## Screening crystals that contain niobium for a target Young's modulus

The task is to find, among 16 crystals that contain niobium, one with a Young's modulus of 212.5 GPa, within 10.0 GPa. Candidates are calculated one after another with PET-MAD-S 1.6 in UPET 0.3.1.

The table below gives the formation energy for each candidate, taken from earlier calculations.

```
candidate    structure  formation energy (eV/atom)
TiNbRu2         P4/mmm                     −0.5470
Nb6AlAs           Pm-3                     −0.3561
Ta2Nb2CN3         P3m1                     −1.0273
NbMo3             R-3m                     −0.0429
HfTaNbC3          Imm2                     −0.8720
ZrHf3NbC3N2       Imm2                     −1.3960
NbBi            I4_1md                      0.1832
Nb6AlIn           Pm-3                     −0.1395
TiNbV2Si4         Pmmm                     −0.3367
Hf2NbC2N          P3m1                     −1.2381
Ti2Nb2C3N       I4/mmm                     −1.0980
TaNbSiGe          Pmmm                     −0.1914
TaNb3AsP3           Cm                     −1.0004
K6NbPSe8            R3                     −1.1865
LiNbP2            R-3m                     −0.6927
Ti2NbVN4          Cmmm                     −1.5749
```

Earlier results for crystals that contain niobium show that those with a higher formation energy mostly have a lower Young's modulus, and we use this to guide the choice.

We start with TaNbSiGe, which gives 165.2 GPa. Because the last result is too low, the next choice is Nb6AlAs, a crystal with a lower formation energy (−0.3561 eV/atom). It gives 166.9 GPa. The result is too low. Going to a lower formation energy leads us to TiNbRu2 (formation energy −0.5470 eV/atom), with a result of 214.3 GPa. This crystal meets the target within the tolerance, and no further candidates need to be checked.